Finding a given mean nearest-neighbour distance among crystals of space group I-4m2

Candidates: 8 crystals of space group I-4m2. Target mean nearest-neighbour distance 2.3668 Å ± 0.0200 Å. One calculation per candidate, PET-OMAD-S, UPET 0.3.1. Candidates with their known mean atomic mass:

```
candidate  mean atomic mass (u)
Y2H2C                        38
AlGa2PN2                     38
La2H2C                       58
Sc2H2C                       21
In5BiSb4                    127
RbScH4                       22
Al2InAsP2                    51
Ga5AsP4                      55
```

The choice of candidates relies on earlier results for crystals of space group I-4m2, in which a higher mean atomic mass has mostly come with a larger mean nearest-neighbour distance.

1. The first candidate, AlGa2PN2, gives 2.0155 Å.
2. This is too low, so the next candidate has a higher mean atomic mass: La2H2C, with 58 u. It gives 2.3607 Å.

This crystal fits. No further candidates checked.